The search covers 11 crystals of space group Pm and looks for an effective electron mass of 0.173 mₑ, allowing 0.010 mₑ. Candidates are calculated singly with vdW-DF, using SIESTA. These calculations start from structures relaxed in a preceding step with PBEsol. Earlier calculations already provide the band gap for every candidate, and these values are collected in the following table.

```
candidate     band gap (eV)
Ga2InBN4              1.526
HfSi3GeSnN8           2.082
YGa2BN4               1.524
AlGa2BN4              3.199
LaLuY2O6              4.142
MgZnSn2O6             0.577
MgZnSn2O4             1.709
YScAlInN4             1.114
ScGa2BN4              2.655
Hf2Si3GeN8            2.336
Y2Sc3Al2InN8          0.837
```

Earlier results for crystals of space group Pm indicate that a larger band gap mostly goes with a larger effective electron mass, and the workflow uses this to choose among the candidates.

Starting the search, YGa2BN4 is calculated first and gives 0.228 mₑ. With the last result too high, YScAlInN4 is chosen next for its smaller band gap of 1.114 eV. Its calculation gives 0.370 mₑ. Against the rule of thumb, the result for YScAlInN4 lies further from the target than before, so the band gap does not account for everything. The search proceeds. Since the result lies above the target, a crystal with a smaller band gap is taken next: MgZnSn2O6, at 0.577 eV, which gives 0.177 mₑ. At 0.177 mₑ, the value for MgZnSn2O6 satisfies the target of 0.173 mₑ, so the search stops here after three runs.